ZrSnSe4 (single layer): the biaxial strain in its plane at which a target mean nearest-neighbour distance is reached

The mean nearest-neighbour distance of ZrSnSe4 (single layer) is to be brought to 2.696 Å, within 0.001 Å, by choice of the biaxial strain in its plane. Runs at several settings are calculated with PET-MAD-S 1.6 in UPET 0.3.1. Runs may be carried out at -1, -0.5, 0, +0.5 and +1 %, and at no other settings.

First, +1 % is tried. This gives 2.710 Å. It is known that stretching a crystal usually moves its atoms apart. With the current value too high, the search was therefore moved to 0 %, which gave 2.701 Å.

About -0.56 % is obtained as a linear estimate from the last two runs. -0.5 % is the nearest setting available, and 2.697 Å is found there. With this, the target of 2.696 Å is met within the tolerance, and the search is ended.